There are 13 crystals that contain germanium. We need one with an effective hole mass of 0.59 mₑ within 0.06 mₑ. Each candidate is run separately with rev-vdW-DF2 in Quantum ESPRESSO. Earlier calculations give the band gap of each candidate:

```
candidate      structure  band gap (eV)
GeSnO2              Aem2            1.5
GeBiSbTe4           P2/m            0.4
Ge4Sn4Te2Se5S         Pm            0.6
Ge5Sn3Se5S3           Pm            0.7
Ge4SeS3             Imm2            0.4
MgGeO2                Cm            1.5
Ge3PbSe4              Pm            0.6
Ge2OF2              C2/m            3.3
GePbO2                Pc            1.6
Mg2ZnGe3O6            Pm            1.2
MgGeO2              C2/m            2.3
Ge2SeS            P2_1/c            0.9
BaGeBr4           P4/nmm            2.3
```

Earlier results on crystals that contain germanium are used here. In that group, the effective hole mass is mostly larger where the band gap is larger.

The first run is on MgGeO2 (Cm). It gives 1.75 mₑ.

Above target. Next candidate: GeBiSbTe4, whose band gap is smaller at 0.4 eV. Result: 0.06 mₑ.

A straight line through the last two results puts the target at a band gap of about 0.7 eV. Of those left, Ge5Sn3Se5S3 comes nearest (0.7 eV). It gives 0.37 mₑ.

Linear estimate from the last two results: band gap near 0.9 eV. Closest remaining candidate: Ge2SeS, at 0.9 eV. Result: 0.56 mₑ.

This is the crystal that was looked for. The search ends after four runs.